**Minimum direct gap of NaHO (Cmcm) as a function of pressure**

The aim is to find the pressure at which NaHO (Cmcm) has a minimum direct gap of 4.947 eV, within 0.050 eV. The minimum direct gap is calculated with HSE06@PBE in GPAW 26.7.0. Structural relaxation was done separately, with PBE, before these calculations. Calculations are available only at 0, 1.5, 3 and 6 GPa.

The search begins at 0 GPa, with a result of 4.577 eV.

The value from the first run, at the end of the range, is too low. The search therefore continues on the one remaining side with 3 GPa, which yields 4.969 eV. The result lies within the tolerance, so the search stops here.